## Screening crystals that contain aluminium by Debye temperature: a guide for beginners

Suppose we need a crystal with a Debye temperature of 171.4 K, within 20.0 K, and we have 15 crystals that contain aluminium to choose from. The Debye temperature is calculated with r2SCAN in the unnamed code, one candidate at a time. For each candidate we also know the mean nearest-neighbour distance from previous calculations. These values are collected in the following table.

```
candidate           mean nearest-neighbour distance (Å)
ZrAl3 (Cu3Au type)                                 2.89
Al2In2AsP3 (Cmm2)                                  2.44
AlInBi2 (Amm2)                                     3.02
ScAlCu2O4 (P-3m1)                                  1.88
Al4GeSb2Se (I-42m)                                 2.53
Al5RhMo2 (P4/mmm)                                  2.70
Al5RhW2 (P4/mmm)                                   2.69
Sc3Al2N5 (Immm)                                    2.11
Al4Co3Ru (Im-3m)                                   2.49
Al3CuP2Te2 (P-4m2)                                 2.46
ZrAl2O5 (Cmcm)                                     1.88
ScAl3N4 (P-43m)                                    1.93
Sc2AlGaO6 (R3)                                     1.93
AlGa3In2N6 (P3m1)                                  1.96
Al6Sb3As2P (P3m1)                                  2.51
```

For crystals that contain aluminium, earlier results suggest that a larger mean nearest-neighbour distance usually goes together with a lower Debye temperature. This gives us a useful hint about which candidate to try next. We begin with Al2In2AsP3, whose Debye temperature comes out as 367.6 K. Since the result is too high, the next candidate should have a larger mean nearest-neighbour distance. ZrAl3, at 2.89 Å, gives 539.1 K. For ZrAl3 the rule of thumb fails, since the value moved away from the target. We keep in mind that the mean nearest-neighbour distance is not all that counts and continue. Since the result is too high, the next candidate should have a larger mean nearest-neighbour distance. AlInBi2, at 3.02 Å, gives 181.5 K. Since this result falls within the tolerance, we have found the crystal that matches 171.4 K, after three runs.